## Locating a target band gap among crystals of two elements

A band gap of 2.59 eV, within 0.10 eV, is sought among 8 crystals of two elements, calculating the candidates one by one with SCAN+rVV10 in VASP 6.6.1. The calculations start from structures relaxed earlier with HSE06.

The mean atomic mass of each candidate is already known and is listed below.

```json
[
  {"candidate": "ZnSe", "structure": "P6_3mc", "mean atomic mass (u)": 72.18},
  {"candidate": "Al2O3", "structure": "R-3c", "mean atomic mass (u)": 20.39},
  {"candidate": "MgAs4", "structure": "P2_1/c", "mean atomic mass (u)": 64.80},
  {"candidate": "SiTe2", "structure": "P4_12_12", "mean atomic mass (u)": 94.43},
  {"candidate": "MgP4", "structure": "P2_1/c", "mean atomic mass (u)": 29.64},
  {"candidate": "ZnS", "structure": "P6_3mc", "mean atomic mass (u)": 48.72},
  {"candidate": "GeO2", "structure": "P4_12_12", "mean atomic mass (u)": 34.88},
  {"candidate": "GeTe2", "structure": "P4_12_12", "mean atomic mass (u)": 109.28}
]
```

Among crystals of two elements, a higher mean atomic mass has mostly come with a smaller band gap in earlier results, which guides the selection.

The calculation for MgAs4, taken first, yields 0.31 eV.

Since the result is too low, GeO2 is taken next, with its lower mean atomic mass of 34.88 u. It gives 4.01 eV.

A linear estimate from the last two results places the target near a mean atomic mass of 46.36 u. The closest remaining candidate is ZnS (48.72 u), which gives 2.54 eV.

The crystal sought is thus found, its value meeting the target of 2.59 eV within the tolerance.